Which of the 10 crystals that contain lanthanum has a Young's modulus of 78.62 GPa, to within 3.00 GPa? The Young's modulus is calculated for one candidate at a time with PET-OMAD-S in UPET 0.3.1. Earlier calculations give the following values of volume per atom for the candidates.

| candidate | volume per atom (Å³) |
|---|---|
| LaGa2 (P6/mmm) | 23.0 |
| CsK2La3S6 (C2/m) | 29.4 |
| LaCuO2 (R-3m) | 18.0 |
| LaYV2O8 (I-4) | 12.5 |
| LaPb3S4 (Pm-3m) | 25.7 |
| LaPt (Cmcm) | 24.7 |
| LaC2 (I4/mmm) | 16.6 |
| La2SiGe (Amm2) | 25.7 |
| NaLaZn2Ag2 (Cm) | 21.4 |
| LaIn2N3 (P-3m1) | 14.2 |

The search draws on a trend seen in earlier results for crystals that contain lanthanum, where a larger volume per atom mostly comes with a lower Young's modulus. The first candidate is LaYV2O8, with a calculated Young's modulus of 126.99 GPa. The result lies above the target. We therefore move to a larger volume per atom and try LaC2 (16.6 Å³), which gives 109.70 GPa. Linear estimate for the volume per atom at the target: about 24.0 Å³. Nearest remaining candidate: LaPt, at 24.7 Å³, giving 20.25 GPa. The last two results, joined by a straight line, indicate a volume per atom of around 19.4 Å³. The closest candidate still available is LaCuO2 (18.0 Å³). Its result is 49.72 GPa. The search ends here without a match. On the basis of the results so far and the rule guiding the search, the wanted crystal should have a volume per atom between 16.6 Å³ and 18.0 Å³, but none of the candidates not yet calculated falls in that range. The closest result was that of LaCuO2, at 49.72 GPa.